Which of the crystals that contain sulfur meets a target minimum direct gap?

The aim is to identify, from 11 crystals that contain sulfur, a crystal whose minimum direct gap equals 1.20 eV with a tolerance of 0.08 eV. Candidates are calculated one after another with PBEsol in GPAW 26.7.0. For each candidate, the mean atomic mass is available in advance and is shown below.

```
candidate   structure  mean atomic mass (u)
Rb2TiCu2S4   P4_2/mcm                    53
Zn4SiS6            Cc                    44
Rb2SI3Br3         R3m                    91
NaCuH2S2           C2                    25
TaAgS3            R3c                    77
AgAsS2            R-3                    62
Sc2Ti2S7         C2/m                    37
Zn3Se2S          P3m1                    64
Na2In2GeS6         Cc                    49
Li2S         P6_3/mmc                    15
FeTeS          Pmn2_1                    72
```

In the case of crystals that contain sulfur, earlier work shows that a higher mean atomic mass is largely associated with a smaller minimum direct gap, and the search is steered accordingly.

Rb2TiCu2S4 is calculated first and gives 1.84 eV. As this exceeds the target, a crystal with a higher mean atomic mass is chosen next: FeTeS, with 72 u, which gives 0.49 eV. Joining the two most recent results with a straight line indicates a mean atomic mass of roughly 62 u. AgAsS2, at 62 u, is the closest remaining choice and returns 1.19 eV. The target is reproduced within the tolerance, and this crystal is accordingly selected.